Using SIESTA 5.4.2 with PBE, we look for the pressure at which the volume per atom of Y2C (R-3m) comes to 22.493 Å³, to within 0.090 Å³. At settings other than 0, 1.5, 3, 4.5 and 6 GPa, no runs can be done.

Starting at 0 GPa yields 23.016 Å³.

Next is 3 GPa, chosen because pressure lowers the volume per atom and the value so far is too high. It gives 22.003 Å³.

By a linear estimate, the target lies at about 1.5 GPa. Running at the nearest setting, 1.5 GPa, yields 22.480 Å³.

The target of 22.493 Å³ is met within the tolerance, and the search is complete after three runs.